## Identification among crystals that contain magnesium of a crystal with a given band gap

Which of 9 crystals that contain magnesium has a band gap of 1.322 eV, to within 0.060 eV? Candidates are calculated one after another with optB88-vdW in VASP 6.6.1. The crystal structures had been relaxed with HSE06 before these calculations were performed.

The mean atomic mass of each candidate is already known and is listed below.

| candidate | mean atomic mass (u) |
|---|---|
| Mg5CdSe6 (Cm) | 59.0 |
| MgSe (zinc blende) | 51.6 |
| Mg2CdHg2Te5 (C222) | 120.0 |
| MgAl4As4Se (R3m) | 51.1 |
| Mg2CdHg2Te5 (C222_1) | 120.0 |
| MgCd2Se3 (Cc) | 81.0 |
| Mg2GaAgSe4 (I-42m) | 67.8 |
| CaMgGaAgSe4 (I-4) | 69.7 |
| MgCdSe2 (Cm) | 73.7 |

Previous results for crystals that contain magnesium suggest that the band gap is mostly smaller when the mean atomic mass is higher, and the candidates are chosen accordingly.

Mg2GaAgSe4 is taken as the starting candidate, and its band gap is found to be 1.393 eV.

That is too high, so the next candidate has a higher mean atomic mass: CaMgGaAgSe4, at 69.7 u. It gives 1.330 eV.

The deviation from the target is within the tolerance, which identifies this crystal as the one sought.